### A target minimum optical phonon frequency among crystals of space group Pm

Using SevenNet-0 in SevenNet 0.13.0, we calculate the minimum optical phonon frequency of 15 crystals of space group Pm one by one until a value of 16.20 cm⁻¹, within 3.00 cm⁻¹, turns up. Earlier calculations give the following values of bulk modulus for the candidates:

| candidate | bulk modulus (GPa) |
|---|---|
| Si4GeSnN8 | 175.7 |
| Ni2PdRuSi4 | 159.8 |
| ZrHfTa2O8 | 117.5 |
| PdRu3SiGe3 | 135.4 |
| Si3Ge2SnN8 | 177.2 |
| Mg2Hg2Te3Se | 36.7 |
| Pt3IrSi3Ge | 152.9 |
| Ag2PdSn | 77.9 |
| Co10NiPd5 | 167.9 |
| Co3NiC2 | 271.0 |
| Ni3Si2Ge | 176.8 |
| Zr2TiNbSi4 | 149.8 |
| Pd2Pt2Si3Ge | 137.4 |
| Ni6Pt2Si7Ge | 151.7 |
| ZnBe3SeO3 | 85.2 |

Among crystals of space group Pm, a higher bulk modulus has mostly gone with a higher minimum optical phonon frequency in earlier results, and this guides which candidate we try.

Candidate one: Pd2Pt2Si3Ge. Result: 40.78 cm⁻¹.

The last value is too high. A lower bulk modulus points to ZnBe3SeO3, at 85.2 GPa, which gives 80.18 cm⁻¹.

The rule of thumb fails for ZnBe3SeO3, whose result moved away from the target. The bulk modulus alone does not settle it, so we keep going. Since the value is too high, the search moves to a lower bulk modulus and takes Mg2Hg2Te3Se (36.7 GPa), which yields 17.58 cm⁻¹.

This is the crystal we were looking for, so the search ends here.